The aim is to find which of 10 crystals that contain tin has a maximum zone-centre phonon frequency without LO shift of 215.6 cm⁻¹, to within 30.0 cm⁻¹. The maximum zone-centre phonon frequency without LO shift is calculated for one candidate at a time with LAK in VASP 6.6.1.

Previously calculated values of the mean nearest-neighbour distance are as follows for each candidate.

| candidate | structure | mean nearest-neighbour distance (Å) |
|---|---|---|
| SnO2 | P4_2/nmc | 2.030 |
| MgSnN2 | P3m1 | 2.054 |
| SnC7 | P-43m | 1.728 |
| SiGeSn2 | P3m1 | 2.665 |
| Ca2TiSnO6 | Fm-3m | 2.122 |
| Mg2Sn | antifluorite | 2.959 |
| SnSiO4 | F-43m | 1.658 |
| SnO2 | rutile | 2.072 |
| SnC | zinc blende | 2.208 |
| SnPbO3 | cubic perovskite | 2.219 |

For crystals that contain tin, previous results suggest that the maximum zone-centre phonon frequency without LO shift is mostly lower when the mean nearest-neighbour distance is larger, and the candidates are chosen with this in mind. The first calculation, for SnC7, gives a maximum zone-centre phonon frequency without LO shift of 1196.3 cm⁻¹. The result exceeds the target, so a crystal with a larger mean nearest-neighbour distance is needed. Mg2Sn, with 2.959 Å, gives 208.2 cm⁻¹. That matches the target of 215.6 cm⁻¹, and the search stops after two runs.